We wanted to find the strain along [001] under uniaxial stress at which Mg2SiGeO6 (Cm) had a minimum direct gap of 1.141 eV, give or take 0.007 eV. For that we ran r2SCAN in VASP. Only the settings -1.5, -0.75, 0, +0.75 and +1.5 % are admissible for the calculations.

The first run, at 0 %, gave 1.175 eV. The value was above the target, but a single point did not show the direction, so we tried +0.75 % next and got 1.217 eV. A straight line through the last two runs reached the target at about -0.61 %. The nearest setting available was -0.75 %, and it gave 1.144 eV. That landed within the tolerance, which ended the search.